# Crystals that contain selenium screened by minimum direct gap

The target was a minimum direct gap of 0.78 eV, within 0.06 eV, among 11 crystals that contain selenium. Each candidate was calculated separately with r2SCAN in GPAW. Earlier calculations had already given the formation energy of every candidate. These values were as follows.

```
candidate	structure	formation energy (eV/atom)
Pb2TeSe	Pm	-0.574
Zn2Cd2TeSeS2	Amm2	-0.745
Mg3ZnSeS3	Pm	-1.459
MgCd2Hg3Se6	P3m1	-0.632
Pb3Se2S	Immm	-0.673
Mg3Zn3Cd2Se8	Cmm2	-1.048
GaCuSeS	Pmm2	-0.634
Cd3SeS2	P3m1	-0.792
CdSe	wurtzite	-0.756
Cd6TeSe5	Cm	-0.716
ZnCd2HgSe4	P3m1	-0.635
```

In earlier results for crystals that contain selenium, those with a higher formation energy had mostly shown a smaller minimum direct gap. The candidates were selected on this basis. First, MgCd2Hg3Se6 was calculated, giving 0.23 eV. The result fell short of the target, and Cd3SeS2, whose formation energy was −0.792 eV/atom, was chosen for its lower formation energy. It gave 1.14 eV. Following a straight line through the two latest results, the target lay at a formation energy of about −0.729 eV/atom. Cd6TeSe5, at −0.716 eV/atom, was the nearest of those left and gave 0.82 eV. With this result, the crystal that had been sought was found after three runs.